We search 12 crystals of space group I4/mcm for one with a density of 17.07 g/cm³, within 0.40 g/cm³, computing candidates one by one with PBE in VASP.

The table below lists the mean atomic mass of each candidate, which is already known.

| candidate | mean atomic mass (u) |
|---|---|
| W2B | 126.16 |
| Sr2Be | 61.42 |
| NbC2 | 38.98 |
| C | 12.01 |
| CsIr2 | 172.45 |
| K2H | 26.40 |
| SiP2 | 30.01 |
| InHgSe2 | 118.34 |
| Li2Hg | 71.49 |
| SrBe2 | 35.21 |
| NbAl2 | 48.96 |
| Sn2C | 83.14 |

Guiding the search is a trend seen earlier in crystals of space group I4/mcm, whose members with a higher mean atomic mass mostly show a higher density. Starting from C, the calculated density is 3.12 g/cm³. Too low. Moving to a higher mean atomic mass, we try W2B (126.16 u) and get 16.83 g/cm³. Here the search ends, since this is the crystal that was looked for.